The aim is to identify which of 12 crystals that contain silicon has a minimum direct gap of 6.912 eV within 0.200 eV. Candidates are calculated one after another with r2SCAN in VASP. The geometries are those obtained from an earlier relaxation with PBE.

The following table gives the known mean atomic mass of every candidate.

| candidate | mean atomic mass (u) |
|---|---|
| ZrSiO4 (F222) | 30.6 |
| RuSi (P2_13) | 64.6 |
| Zr2SiGeO8 (Cmm2) | 34.3 |
| Si5Ge7 (P3m1) | 54.1 |
| SiCO4 (F222) | 17.3 |
| TiSiO4 (P-6m2) | 23.3 |
| SiGe2Sn3C6 (Cm) | 50.1 |
| SnSiO4 (Pnc2) | 35.1 |
| Si4PbC5 (P3m1) | 38.0 |
| In2SiGeO7 (Pm) | 40.2 |
| Sr2ZrSi2O8 (P4bm) | 34.7 |
| Si2GeSnO8 (Pmmm) | 31.3 |

Earlier results for crystals that contain silicon show that those with a higher mean atomic mass mostly have a smaller minimum direct gap. This is used to guide the choice of candidates.

As the first candidate, In2SiGeO7 is calculated, and its minimum direct gap comes out as 2.323 eV. A lower mean atomic mass is sought in the next candidate because the last result lies below the target. This leads to SiCO4, with 17.3 u, which gives 6.955 eV. The target is thereby met within the tolerance, and this crystal is taken as the one looked for.